# Finding a wanted maximum atomic spin moment among crystals of space group Imm2

The task is to find which of 13 crystals of space group Imm2 has a maximum atomic spin moment of 1.751 μB, within 0.100 μB. The maximum atomic spin moment is calculated for one candidate at a time, with PBE in Quantum ESPRESSO 7.5. The table below shows the mean nearest-neighbour distance for each candidate. These values come from earlier calculations.

```
candidate   mean nearest-neighbour distance (Å)
BeCo2O3                                  1.7430
CoNiCu                                   2.4873
CrWN2                                    2.0706
MnCrS2                                   2.4674
CoCu3Ag                                  2.5371
MnGe3Se2S2                               2.6159
TiNbVN3                                  2.0987
BaMnPbBi                                 3.1249
MnCrTe2                                  2.8216
Ni4S5F3                                  2.0612
Sr2RhS2O2                                2.2910
ZrTiCrN3                                 2.1113
MnCrSe2                                  2.6296
```

Earlier results for crystals of space group Imm2 show a trend. Those with a larger mean nearest-neighbour distance mostly have a larger maximum atomic spin moment. This guides the choice. The rule applies only to crystals of space group Imm2.

MnCrTe2 is calculated first. Its maximum atomic spin moment is 3.890 μB. The result is too high. Next comes Sr2RhS2O2, with a smaller mean nearest-neighbour distance of 2.2910 Å. Its value is 0.385 μB. Linear estimate: the target lies at a mean nearest-neighbour distance of about 2.4978 Å. Among those left, CoNiCu is closest, with 2.4873 Å. It gives 1.789 μB. That is the crystal looked for. No further candidates are needed.